Calculations with LDA in SIESTA determine the pressure at which the minimum direct gap of Ti2GePbO6 (P4/mmm) comes to 1.790 eV, within 0.006 eV. Geometries come from a prior relaxation with PBEsol. Settings other than 0, 5, 10 and 20 GPa are not available.

At 0 GPa, the first result is 1.813 eV.

The first run used an extreme setting and gave a value that is too high, which leaves settings on one side only. The next is 10 GPa, giving 1.756 eV.

The last two runs, joined by a straight line, reach the target at about 4.0 GPa. The run at 5 GPa, the nearest setting, yields 1.786 eV.

The result is within the tolerance, so the search stops here, after three runs.